Finding the strain along [100] under uniaxial stress that gives BiSI (Pnma) a target volume per atom

Using r2SCAN+D3(BJ) in VASP, I searched for the strain along [100] under uniaxial stress that gives BiSI (Pnma) a volume per atom of 30.64 Å³, within 0.03 Å³. My calculations cover -4.5, -3, -1.5 and 0 % and nothing else.

The run at 0 % comes first and gives 31.09 Å³.

So far the result is too high, and stretching a crystal usually gives it more volume. I therefore tried -3 % next and got 30.63 Å³.

This falls within the tolerance, so I ended the search.

By interpolation between the runs, the value would be exactly 30.64 Å³ at about -2.93 %.